Using MACE-MPA-0 in MACE, the elastic constant C13 is calculated for candidates from 11 crystals that contain bismuth in turn until one lies within 4.00 GPa of 22.84 GPa. The table lists the volume per atom of each candidate, taken from earlier calculations.

```
candidate	volume per atom (Å³)
NaYBi (I4/mmm)	28.9
InNi3Bi (P-6m2)	16.8
Gd4BiSbO4 (P4/mmm)	20.8
TaSi2BiO8 (I-4m2)	11.9
LiBiO3 (R-3c)	12.5
Ga2InBiO6 (P-3m1)	12.9
GaBiN2 (R-3m)	13.4
Cs2AuBiI6 (P4/mmm)	47.2
Zr2InBiTe2 (P-4m2)	25.3
RbBiO2 (R-3m)	19.3
TiFe2BiO6 (R3)	12.2
```

The candidates are crystals that contain bismuth. For such crystals that contain bismuth, earlier results link a larger volume per atom with a lower elastic constant C13 in most cases. The choice relies on this link.

Starting with GaBiN2, the result is 97.36 GPa. Above target. Next is NaYBi, chosen for its larger volume per atom (28.9 Å³), with the result 10.53 GPa. On a linear estimate, the target corresponds to a volume per atom of about 26.7 Å³. Among the candidates not yet tried, Zr2InBiTe2 is closest with 25.3 Å³. Its result is 50.82 GPa. No remaining candidate has a volume per atom between 25.3 Å³ and 28.9 Å³, which is where the results and the search rule place the wanted crystal. The search therefore ends without a match after three runs. Of the crystals computed, NaYBi came closest, with 10.53 GPa.